Finding a crystal with the wanted surface energy among films with (101) faces that contain oxygen

We have 10 films with (101) faces that contain oxygen and want the one whose surface energy is 0.575 J/m², give or take 0.020 J/m². Using SevenNet-l3i5 in SevenNet, we compute the surface energy candidate by candidate. From earlier calculations we already know the mean nearest-neighbour distance of each candidate:

```
candidate         crystal structure    film  mean nearest-neighbour distance (Å)
SnO2(101)                    rutile  10.8 Å                                 2.05
Nd2SbO2(101)                 I4/mmm   3.8 Å                                 2.43
Bi2TeO2(101)                 I4/mmm  11.3 Å                                 2.46
Ca3Cu2Cl2O4(101)             I4/mmm  11.4 Å                                 2.23
La2TeO2(101)                 I4/mmm   3.9 Å                                 2.44
Bi2SeO2(101)                 I4/mmm  11.1 Å                                 2.39
Ba3In2O6(101)                I4/mmm   8.2 Å                                 2.27
HfTaO4(101)                  P4/mmm   5.8 Å                                 2.11
MgTaNbO6(101)               P-42_1m   8.4 Å                                 1.92
CuO(101)                   P4_2/mmc  10.2 Å                                 1.89
```

Among films with (101) faces that contain oxygen, a larger mean nearest-neighbour distance mostly goes with a lower surface energy, according to earlier results. That helps us pick the next candidate.

1. The first candidate, Bi2SeO2(101), comes out at 0.387 J/m².
2. The value is too low. Going to a smaller mean nearest-neighbour distance, the next candidate is Ba3In2O6(101) at 2.27 Å, giving 0.591 J/m².

That matches 0.575 J/m² within the tolerance, so this crystal is our answer.